The mean nearest-neighbour distance of VTlO3 (Pbcm) is to be brought to 1.8909 Å, within 0.0020 Å, by choosing the thickness of a film with (010) faces. The calculations use the unnamed code with PBEsol. Calculations can be done at 5.5, 11, 16.4 and 21.9 Å and at no other setting.

The search begins at 11 Å, with a result of 1.8759 Å. The value is too low. Since a single run does not show the direction, a second one follows at 16.4 Å and gives 1.8895 Å. The result lies close enough to 1.8909 Å, so the search stops after two runs.